At what biaxial strain in the (11-20) plane does the volume per atom of Li3P (P6_3/mmc) reach 14.732 Å³, within 0.020 Å³? To be settled by PBEsol calculations in Quantum ESPRESSO. Calculations are limited to the settings 0, +0.5, +1 and +1.5 %.

First run at 0 %: 14.350 Å³. The result is too low, and stretching a crystal usually gives it more volume. Moved to +1 % accordingly, which gives 14.600 Å³. The last two runs, joined by a straight line, meet the target at roughly +1.53 %. Using +1.5 %, the nearest available, gives 14.724 Å³. Inside the tolerance, so search finished. Total: three runs.